A target effective electron mass among crystals that contain fluorine

We searched 14 crystals that contain fluorine for an effective electron mass of 3.86 mₑ within 0.10 mₑ, calculating one candidate at a time with HSE06+D3 in VASP 6.6.1. From earlier calculations, the candidates have the following minimum direct gaps:

```
candidate	structure	minimum direct gap (eV)
GeH3F	P2_1/c	7.13
SiF4	C2/c	10.30
SnH22C16Br6N2F2	P-1	3.36
TiAs2O6F2	P-3m1	4.28
TiN2O6F2	P-3m1	3.01
TeH2C10O2F4	P-1	3.71
PH2SeC8F3	P-1	2.27
H2C10SO2F4	P-1	4.26
H2SeC10O2F4	P-1	4.12
PTeH2C8F3	P-1	1.80
HgF	I4/mmm	3.67
AsOF	Cc	5.64
PH2C8SF3	P-1	2.49
SiH3F	P2_1/c	7.64
```

Following earlier results for crystals that contain fluorine, in which a larger minimum direct gap mostly came with a smaller effective electron mass, the choice is made accordingly.

We start with GeH3F, which gives 0.59 mₑ. Since the value is too low, we pick PTeH2C8F3 with its smaller minimum direct gap (1.80 eV) and obtain 4.63 mₑ. By a straight line through the last two results, the target lies at a minimum direct gap of about 2.82 eV. The closest remaining crystal, TiN2O6F2 (3.01 eV), gives 0.97 mₑ. From a straight line through the last two points, the minimum direct gap should be near 2.05 eV. We choose PH2SeC8F3, with 2.27 eV, and obtain 3.82 mₑ. That is within tolerance. This crystal is the one looked for, and the search ends.